Screening crystals of space group C2 for a set effective electron mass

Among 12 crystals of space group C2, we are looking for one whose effective electron mass is 0.735 mₑ, to within 0.040 mₑ. Each candidate is calculated in turn with r2SCAN in VASP. Earlier calculations provide the band gap of every candidate, as listed here.

```
candidate       band gap (eV)
HfSi2GeO8                5.25
AlIn3Sb2P2               0.37
CaAlInTe2S2              2.76
HfSi3Ge2N8               2.53
AlGa3In2Sb2As4           0.30
Mg3ZnC4N8                4.27
Sn2SeS3                  2.14
TiSiO4                   4.11
Ta3NbGa4O16              3.83
AlInCdTe2S2              1.59
Mg6TeS5                  3.14
Al3GaIn6P10              1.66
```

For crystals of space group C2, earlier results point to a simple trend: the band gap and the effective electron mass tend to rise together, so a larger band gap mostly means a larger effective electron mass. That trend guides our choice.

1. The search opens with AlGa3In2Sb2As4, whose calculated effective electron mass is 0.033 mₑ.
2. The value lies below the target, so we turn to Sn2SeS3, whose band gap of 2.14 eV is larger. It comes out at 0.348 mₑ.
3. From a straight line through the previous two results, the target should sit at a band gap near 4.40 eV. The best match left is Mg3ZnC4N8, whose band gap is 4.27 eV, and it gives 0.736 mₑ.

That makes this crystal the one we wanted, and the search is done.